The question here is which of 16 crystals that contain cadmium has a band gap of 1.71 eV, to within 0.10 eV. I calculated the band gap of the candidates one after another with PBEsol, using the unnamed plane-wave code. Earlier calculations provide the formation energy for each of the candidates. These values are collected in the table below.

```
candidate      structure  formation energy (eV/atom)
Zn3CdSe4              Cm                      -0.625
Ti2ZnCdO6             R3                      -2.395
LiDy4Cd2Re          R-3m                      -0.063
CdWN2           P6_3/mmc                      -0.185
CdSO4             Pmn2_1                      -1.443
LaCdIr             P-62m                      -0.475
MgZnCd2Te4           I-4                      -0.491
Y3CdN              Pm-3m                      -0.948
Cd3Br4F2          I4/mmm                      -1.238
Cd2PbTe2Se            Cm                      -0.336
Cd2TeSe            P-4m2                      -0.462
In2CdSiO6          P-6m2                      -1.569
Zn2CdHgS4            R3m                      -0.591
CdAg2PbTeS3           Cm                      -0.186
Lu2CdSiO6            R-3                      -2.772
Mg3Zn2CdSe3S3       P31m                      -1.017
```

I chose candidates using a trend seen in earlier results for crystals that contain cadmium: those with a higher formation energy mostly have a smaller band gap.

I began with CdAg2PbTeS3 and found a band gap of 0.00 eV. The result lies below the target, which calls for a lower formation energy. I took Cd3Br4F2, at -1.238 eV/atom, and its calculation gave 1.74 eV. This crystal is therefore the one I was looking for.